A search among crystals of the CdI2 type for a prescribed Fermi velocity

This study searches 9 crystals of the CdI2 type for a Fermi velocity of 3.043 ×10⁵ m/s within 0.100 ×10⁵ m/s. Each candidate is evaluated in turn with LDA as implemented in Quantum ESPRESSO. The calculations employ structures relaxed in advance with PBE+D3(BJ).

For each candidate, the mean atomic mass is available in advance and is shown below.

| candidate | mean atomic mass (u) |
|---|---|
| PtTe2 | 150 |
| TiS2 | 37 |
| TiTe2 | 101 |
| PtSe2 | 118 |
| TiSe2 | 69 |
| TaSe2 | 113 |
| FeSe2 | 71 |
| VTe2 | 102 |
| VSe2 | 70 |

Previous results for crystals of the CdI2 type reveal a positive correlation: those with a higher mean atomic mass mostly exhibit a higher Fermi velocity. This informs the order of evaluation. The initial calculation, for TiTe2, returns a Fermi velocity of 4.530 ×10⁵ m/s. The result is above the target, so VSe2, with a lower mean atomic mass of 70 u, is calculated next and gives 3.065 ×10⁵ m/s. This crystal therefore meets the criterion of 3.043 ×10⁵ m/s, and the search concludes after two runs.